Finding a target maximum zone-centre phonon frequency without LO shift among crystals of space group I4mm that contain oxygen

Which of 8 crystals of space group I4mm that contain oxygen has a maximum zone-centre phonon frequency without LO shift of 897.96 cm⁻¹, within 10.00 cm⁻¹? The maximum zone-centre phonon frequency without LO shift is calculated with PET-OMat-S in UPET, one candidate at a time. Here are the mean nearest-neighbour distances of all candidates, taken from earlier calculations.

```json
[
  {"candidate": "Sr3TiMoO7", "mean nearest-neighbour distance (Å)": 2.137},
  {"candidate": "Ca3VSbO7", "mean nearest-neighbour distance (Å)": 2.059},
  {"candidate": "VWO5", "mean nearest-neighbour distance (Å)": 1.861},
  {"candidate": "TiWO5", "mean nearest-neighbour distance (Å)": 1.877},
  {"candidate": "Ca3VPO7", "mean nearest-neighbour distance (Å)": 1.967},
  {"candidate": "TaSbO5", "mean nearest-neighbour distance (Å)": 1.914},
  {"candidate": "HfWO5", "mean nearest-neighbour distance (Å)": 1.895},
  {"candidate": "ZrWO5", "mean nearest-neighbour distance (Å)": 1.900}
]
```

To choose among the candidates, we use what earlier results show for crystals of space group I4mm that contain oxygen: a larger mean nearest-neighbour distance mostly comes with a lower maximum zone-centre phonon frequency without LO shift.

1. Candidate 1 is VWO5. The calculation gives 965.50 cm⁻¹.
2. Too high, so a larger mean nearest-neighbour distance is wanted next. TaSbO5, with 1.914 Å, gives 985.81 cm⁻¹.
3. For TaSbO5 the value went the wrong way. This shows that mean nearest-neighbour distance is only a rough guide, and the search continues. Since the value lies above the target, we take Ca3VPO7, whose mean nearest-neighbour distance is larger at 1.967 Å. Its result is 901.71 cm⁻¹.

That matches the target 897.96 cm⁻¹ within the tolerance, and the search ends after three runs.